### Searching among crystals of space group P-6m2 for a target density of states near the Fermi level

We have 9 crystals of space group P-6m2 and want one with a density of states near the Fermi level of 0.184 states/eV per atom, give or take 0.010 states/eV per atom. The density of states near the Fermi level is calculated with SCAN, using GPAW, for one crystal at a time. Before starting, it helps to look at what is already known. The mean nearest-neighbour distance of each candidate has been calculated before and is given below.

| candidate | mean nearest-neighbour distance (Å) |
|---|---|
| TaRuGe | 2.58 |
| AlAu2Sn | 2.70 |
| RuMoGe | 2.55 |
| HfMoN2 | 2.19 |
| ZrMoN2 | 2.20 |
| TaNbC2 | 2.23 |
| Zn3Ge3B2C2 | 2.08 |
| NbRuGe | 2.59 |
| VRuGe | 2.52 |

Earlier results for crystals of space group P-6m2 show that those with a larger mean nearest-neighbour distance mostly have a higher density of states near the Fermi level. We use this to guide the choice.

We begin with HfMoN2, which gives 0.227 states/eV per atom. Too high. We therefore choose Zn3Ge3B2C2, with a smaller mean nearest-neighbour distance of 2.08 Å, and obtain 0.184 states/eV per atom. This result agrees with 0.184 states/eV per atom within the tolerance, and the search ends with this crystal after two runs.